I search for the strain along [0001] under uniaxial stress that gives InCuO2 (R-3m) a mean nearest-neighbour distance of 1.9299 Å, within 0.0020 Å. The runs use PBE in VASP. The available runs cover -3, -2, -1 and 0 %, with nothing in between.

The first run, at 0 %, gives 1.9425 Å. The value so far is too high. Since stretching a crystal usually moves its atoms apart, I move to -2 %, which gives 1.9267 Å. Since the runs at -2 % and 0 % bracket the target, I run -1 % in between and get 1.9344 Å. Although 1.9299 Å falls between the results for the neighbouring settings -2 % and -1 %, neither of them comes within the tolerance, so the search ends without a match. Of the two, -2 % comes closest with 1.9267 Å, and interpolating linearly between them puts the target near -1.6 %.